Calculations with PET-OMAD-S in UPET are used to search 12 crystals of space group Cmcm for one with a maximum zone-centre phonon frequency without LO shift of 343.9 cm⁻¹, within 30.0 cm⁻¹. Only one candidate is calculated at a time.

The mean atomic mass of each candidate is already known and is listed below.

```
candidate  mean atomic mass (u)
Zn2PdPt                   108.1
AgHgS                     113.5
Li2RuSb2                   71.7
Mg3VN3                     23.7
SrSn                      103.2
BaSn                      128.0
SrPd                       97.0
Ag2SiO3                    48.6
In2PbP2                    99.8
CaSn                       79.4
AgAuS                     112.3
Li2AuP                     60.5
```

Earlier results for crystals of space group Cmcm show a tendency for a higher mean atomic mass to go with a lower maximum zone-centre phonon frequency without LO shift, and this tendency guides the search. The search is begun with SrSn, for which 150.7 cm⁻¹ is obtained. Since the result falls short of the target, the next candidate should have a lower mean atomic mass. CaSn is chosen (79.4 u), and 181.0 cm⁻¹ is obtained. As the result is too low, Li2RuSb2 is taken next, its mean atomic mass of 71.7 u being lower. The calculation gives 326.8 cm⁻¹. Since the target of 343.9 cm⁻¹ is met within the tolerance, this crystal is taken as the answer.